Problem: at which pressure does the lattice parameter a of ScRu (CsCl type) reach 3.165 Å, within 0.005 Å? Calculations with TPSS in VASP answer this. The calculations are restricted to the settings 0, 4, 8, 12 and 16 GPa.

First run: 8 GPa, result 3.141 Å.

The current result is too low. It is known that pressure usually shortens the lattice parameters. The search therefore moves to 4 GPa, which yields 3.165 Å. This meets the target 3.165 Å within the tolerance. The search ends, having taken two runs.